The target is a minimum direct gap of 0.758 eV for WSe3 (P4/mbm), within 0.008 eV. The setting to vary is strain along [001] under uniaxial stress. Each run uses r2SCAN+D3(BJ) in VASP 6.6.1. The settings at which a calculation may be performed are restricted to -3, -2, -1 and 0 %.

The first run is at 0 %. It gives 0.858 eV. An end setting was tried first, and the value was too high. The remaining settings all lie on one side of it. Next comes -1 %, which gives 0.811 eV.

The last two runs give a straight line. That line hits the target at roughly -2.1 %. So the next run is at -2 %. It yields 0.756 eV. The value is close enough to the target. No further runs are needed.

The next table gathers the runs. Each row is one run, in the order it was made.

| strain (%) | minimum direct gap (eV) |
|---|---|
| 0 | 0.858 |
| -1 | 0.811 |
| -2 | 0.756 |